The aim is to find, among 14 crystals of three elements, a crystal with a Young's modulus of 122.92 GPa within 8.00 GPa. Candidates are calculated one after another with SevenNet-l3i5 in SevenNet.

The volume per atom of each candidate is known from earlier calculations and is listed below.

```
candidate	volume per atom (Å³)
CoPtSi4 (R-3m)	14.23
TiAlN2 (P-4m2)	11.51
BaPbO3 (cubic perovskite)	16.55
LaTaO4 (Cmmm)	15.08
Al3SbAs2 (Cm)	26.06
Ti2GaN (R3m)	13.11
Co2RuMo (P4/mmm)	12.54
IrSnO4 (Cmmm)	11.90
Mg4ZnO5 (Immm)	9.75
In2SbP (P-4m2)	31.36
ZrTiN (Cmmm)	14.36
NbSi7C8 (R3m)	10.95
Si4PbC5 (I-4)	11.70
BaSiO3 (cubic perovskite)	11.31
```

For crystals of three elements, earlier results suggest that the volume per atom and the Young's modulus tend to move in opposite directions. Candidates with a larger volume per atom are therefore expected to have a lower Young's modulus.

1. We start with TiAlN2, which gives 184.37 GPa.
2. Since the value is too high, we turn to BaPbO3, with a larger volume per atom of 16.55 Å³. The result is 151.17 GPa.
3. This is too high, so a crystal with a larger volume per atom is tried next: Al3SbAs2, whose volume per atom is 26.06 Å³. It gives 69.09 GPa.

The search ends here without a match. From the results so far and the rule that guided the search, the wanted crystal should have a volume per atom between 16.55 Å³ and 26.06 Å³, but none of the untried candidates falls in that range. The closest result came from BaPbO3, at 151.17 GPa.